We want a lattice parameter a of 3.0930 Å for Si3GeSnC3 (P3m1), within 0.0020 Å. The setting to change is the pressure. All runs are rev-vdW-DF2 calculations in Quantum ESPRESSO 7.5. Only a fixed set of settings can be used. These are 0, 1.5, 3, 4.5 and 6 GPa.

We start at 6 GPa. The result is 3.0538 Å. With the value too low, and knowing that pressure usually shortens the lattice parameters, we choose 4.5 GPa. This run gives 3.0625 Å. By a straight line through the last two runs, the target lies near −0.8 GPa. The nearest setting is 0 GPa. It yields 3.0922 Å. That is within the tolerance, so the search stops here.